**Setting the density of SiO2 (rutile) by means of the strain along [110] under uniaxial stress**

This section determines the strain along [110] under uniaxial stress at which SiO2 (rutile) has a density of 4.19 g/cm³, to within 0.01 g/cm³, using PBEsol calculations in the unnamed code. I could run the calculations only at the following settings: -1.2, 0, +1.2 and +2.4 %.

The starting point was +2.4 %, where the value came out as 4.15 g/cm³.

The last result was too low, and because stretching a crystal usually lowers its density, the following run used 0 %. It returned 4.23 g/cm³.

A linear estimate from the last two results puts the target near +1.2 %. I used the closest available setting, +1.2 %, which gave 4.19 g/cm³.

This is within the tolerance, so the search ended there after three runs.

The table below collects each of these runs in chronological order.

<table>
<tr><th>strain (%)</th><th>density (g/cm³)</th></tr>
<tr><td>2.4</td><td>4.15</td></tr>
<tr><td>0</td><td>4.23</td></tr>
<tr><td>1.2</td><td>4.19</td></tr>
</table>